Among 9 crystals that contain lithium, we seek one with a band gap of 0.61 eV within 0.07 eV. The band gap is calculated for one candidate at a time with LDA+U in SIESTA.

The volume per atom of each candidate, known from earlier calculations, is listed below.

```
candidate   structure  volume per atom (Å³)
LiCuO          I4/mmm                10.822
LiV4BiO12         P-1                11.376
Li8SnPbO8        Amm2                10.455
Li8TiSnO8        Amm2                 9.972
Li8SiSnO8        Amm2                 9.486
Li8GeSnO8        Amm2                 9.816
Li2TiPbO4       I-4m2                12.239
LiTiSnSbO6         R3                11.542
Li8ZrSnO8        Amm2                10.257
```

As earlier results for crystals that contain lithium show, candidates whose volume per atom is larger usually have a band gap that is smaller. The search is steered by this trend. The initial candidate, LiTiSnSbO6, returns a band gap of 1.78 eV. With the result too high, Li2TiPbO4 is selected for its larger volume per atom (12.239 Å³). Its calculated value is 0.61 eV. Its result meets the target of 0.61 eV, so this is the crystal that was looked for.